Which of 10 crystals that contain arsenic has a minimum optical phonon frequency of 36 cm⁻¹, within 5 cm⁻¹? The minimum optical phonon frequency is calculated for one candidate at a time, with PET-OMat-S in UPET 0.3.1. Earlier calculations report the bulk modulus for all candidates. The values are collected in the following table.

```
candidate     structure  bulk modulus (GPa)
In2B2AsP3            Pm               63.22
Ga2In4SbAs5          C2               48.78
Al6AsP2N3          P31m              106.02
GaIn3Sb3As         Pmm2               40.74
Al6As5P            P3m1               69.58
Ga3InSb2As2        Amm2               47.54
Ca2Hg2SbAs         P4mm               28.53
AlGa6Sb3As4         R3m               52.02
B3SbAsP              Cm              122.61
MgAg2HgAs2S6         P1               27.34
```

For crystals that contain arsenic, earlier results link the bulk modulus and the minimum optical phonon frequency. A higher bulk modulus mostly means a higher minimum optical phonon frequency. The choice of candidates follows this rule. The search begins with Ga2In4SbAs5. Its minimum optical phonon frequency is 50 cm⁻¹. The value exceeds the target. GaIn3Sb3As, whose bulk modulus is lower at 40.74 GPa, is calculated next. It gives 35 cm⁻¹. This crystal is the one we looked for. The search ends here.